# Crystals that contain iodine screened by elastic constant C44

One candidate at a time, MACE-MPA-0 calculations in MACE 0.3.16 give the elastic constant C44 of 14 crystals that contain iodine until one reaches 10 GPa, within 1 GPa. For each candidate, earlier calculations have already given the volume per atom:

```
candidate  structure  volume per atom (Å³)
ScPbSe2I       I-4m2                 35.73
KTlI2         P4/mmm                 40.26
CsIBr2          R-3m                 42.77
Tl2ICl        P4/mmm                 41.08
Cs2SnI6        Fm-3m                 48.21
RbLuAsI          R3m                 34.55
LiPb2IO6       Fm-3m                 13.28
Ag3IO          Pm-3m                 19.83
CsPbI2Cl      P4/mmm                 47.57
CuAgIBr          R3m                 29.60
Cs2LiGaI6     P4/mmm                 43.85
Ag6IClO2      P4/mmm                 19.11
Cs2InAuI6     P4/mmm                 43.87
Sc2PI3        P4/mmm                 30.43
```

Earlier results for crystals that contain iodine show that a larger volume per atom mostly goes with a lower elastic constant C44. This guides the choice. The first candidate is RbLuAsI. Its elastic constant C44 comes out as 3 GPa. Below target, so Ag3IO is chosen for its smaller volume per atom of 19.83 Å³. It yields 10 GPa. With this result, the crystal sought is identified.